Question: which of the 17 crystals of four elements reaches a density of 5.48 g/cm³, within 0.20 g/cm³? It is answered by calculating one candidate at a time with SevenNet-l3i5 in SevenNet.

Already available for every candidate is its mean atomic mass:

```
candidate     structure  mean atomic mass (u)
LiScRu2O6         I-42m                  35.0
Mn3Fe2RuAs3        Amm2                  66.9
Al2Ga3As3P2         R3m                  55.0
Mg4NbAlO8           I-4                  24.7
Cs2NaBiF6         Fm-3m                  61.2
ErAgSO            I-4m2                  80.8
Ba2CaMoO6         Fm-3m                  50.7
LuYAl2O6          I-42m                  41.4
Co2NiIrSi8          R3m                  49.5
BaHfAl2O6        P4/mmm                  46.6
Ni5Pt3Si5Ge3         Pm                  77.3
ScZn2Al3O8           Cm                  27.5
NaLiB2C2          P-3m1                  12.6
MgGe2TeO6         Fm-3m                  39.3
La2VCrO6         P4/mmm                  47.7
Ca2Ir2SO5            Cm                  57.7
Zr3HfNi7Ge6        R-3m                  76.4
```

Earlier results for crystals of four elements show that those with a higher mean atomic mass mostly have a higher density. This guides the choice of the next candidate.

1. Candidate one, NaLiB2C2, has a density of 2.41 g/cm³.
2. The result lies below the target, so LuYAl2O6, whose mean atomic mass is higher at 41.4 u, is tried. It gives 6.77 g/cm³.
3. The straight line through the last two points meets the target at a mean atomic mass near 32.9 u. The candidate closest to this is LiScRu2O6 (35.0 u): 5.24 g/cm³.
4. Drawing a straight line through the last two results gives a mean atomic mass of about 36.0 u for the target. Next, then, is MgGe2TeO6 (39.3 u), with 5.49 g/cm³.

Since this result meets the target within the tolerance, this crystal is the answer.